For Na3SbS4 (I-43m), the aim is a density of 2.930 g/cm³, within 0.010 g/cm³. The pressure is varied, and each setting is calculated with r2SCAN in GPAW. Runs can be carried out at 0, 0.5, 1 and 2 GPa, and at no other setting.

Starting at 0 GPa, the calculation returns 2.871 g/cm³. So far the value is too low. The relevant fact is that pressure raises the density. Accordingly, 1 GPa is tried next. Its result is 2.977 g/cm³.

A straight line through the last two runs reaches the target at about 0.56 GPa. The nearest available setting is 0.5 GPa, which gives 2.926 g/cm³. With this value the target is reached within the tolerance. The search is complete.